## How the biaxial strain in the (100) plane must be set to reach the wanted density in W2Mo2Te5Se2S (Cm)

Task: determine the biaxial strain in the (100) plane for which the density of W2Mo2Te5Se2S (Cm) equals 7.6 g/cm³ to within 0.1 g/cm³, using rVV10 calculations in the unnamed plane-wave code. The available settings are -2.4, -1.2, 0, +1.2 and +2.4 %. Runs cannot be performed anywhere else.

Starting at 0 %, the calculation gives 7.9 g/cm³. So far the result is too high, and stretching a crystal usually lowers its density. This points to +1.2 %, where we obtain 7.8 g/cm³. A straight line through the two latest results meets the target near +3.6 %, so the next run is at +2.4 %: 7.6 g/cm³. This meets the target: at +2.4 % the value is 7.6 g/cm³, against 7.6 g/cm³, after three runs.